# Matching a wanted longitudinal speed of sound within a set of crystals that contain copper

Among 14 crystals that contain copper, one with a longitudinal speed of sound of 5.25 km/s, within 0.08 km/s, is sought. Calculations with PBEsol in VASP are run one candidate at a time. We start from known values of the volume per atom. Earlier calculations give them for all candidates, as listed below.

| candidate | structure | volume per atom (Å³) |
|---|---|---|
| TlCuTe2 | P-4m2 | 30.722 |
| Al2CuAuSe4 | I-4 | 22.547 |
| SrCuH3 | cubic perovskite | 10.187 |
| Li2Cu2TeSe | P4mm | 16.946 |
| Ti2CuW | P4/mmm | 14.837 |
| CuS | zinc blende | 16.865 |
| AlCuTe2 | I-42d | 26.908 |
| NaCu2 | cubic Laves | 15.071 |
| BaCu2Se2 | I4/mmm | 20.606 |
| CuRh3 | P-6m2 | 13.144 |
| Al3Cu | R-3m | 14.808 |
| CuRh | P4/mmm | 12.613 |
| Mg2AlCuTe4 | I-42m | 30.013 |
| AlCu3 | Cu3Au type | 12.022 |

For crystals that contain copper, earlier results link the volume per atom and the longitudinal speed of sound. A larger volume per atom mostly means a lower longitudinal speed of sound. The choice of candidates follows this rule.

The first candidate is CuS. Its longitudinal speed of sound comes out at 5.00 km/s. Too low. A crystal with a smaller volume per atom is next. NaCu2 has 15.071 Å³ and gives 4.65 km/s. The result for NaCu2 went the wrong way. The volume per atom is clearly not the only factor. The search goes on. Since the value is too low, we move to a smaller volume per atom. The candidate is SrCuH3 (10.187 Å³), which gives 5.25 km/s. This matches the target of 5.25 km/s. The search stops with this crystal.